Using UPET with PET-OMAD-S, candidates from 13 crystals of three elements are calculated one by one until the elastic constant C11 matches 86.91 GPa within 10.00 GPa. Known from earlier calculations, the volume per atom of each candidate is given in the following table.

| candidate | volume per atom (Å³) |
|---|---|
| Na2AgSn (F-43m) | 21.543 |
| B4SbP3 (P-43m) | 12.921 |
| TiZnO3 (R-3) | 10.233 |
| GaAlAs2 (I-42d) | 22.837 |
| In2PN (P3m1) | 20.177 |
| TiTaN2 (P-6) | 10.812 |
| Ge4TeS3 (R-3m) | 20.617 |
| Zn5Te2Se3 (R3m) | 24.606 |
| TiAgIr2 (P4/mmm) | 14.592 |
| NbAuN2 (R-3m) | 13.016 |
| K2PtCl4 (P4/mmm) | 28.503 |
| SnSiO4 (I4_1/a) | 9.762 |
| In4SbP3 (R3m) | 27.464 |

Earlier results for crystals of three elements show that those with a larger volume per atom mostly have a lower elastic constant C11, and this guides the choice.

As a first candidate, In2PN gives 133.74 GPa. Too high. A larger volume per atom is needed, so GaAlAs2 (22.837 Å³) is next, giving 97.92 GPa. Drawing a straight line through the last two results gives a volume per atom of about 23.655 Å³. The closest remaining candidate is Zn5Te2Se3, at 24.606 Å³, which gives 94.66 GPa. So Zn5Te2Se3 is the answer, with 94.66 GPa, found after three runs.